This part asks at which biaxial strain in the (0001) plane the electronic permittivity of GeO2 (P3_221) comes to 3.119, with a tolerance of 0.004. To answer this, calculations were run with PBEsol in VASP 6.6.1. Calculations can only be carried out at the following settings: 0, +1, +2 and +3 %.

Starting at 0 %, the calculated value is 3.176.

Since the first result was too high and it came from the setting at the very end of the range, the search had to move in the only direction left. This led to +2 %, which gave 3.118.

This is within the tolerance of the target, so the search ends here.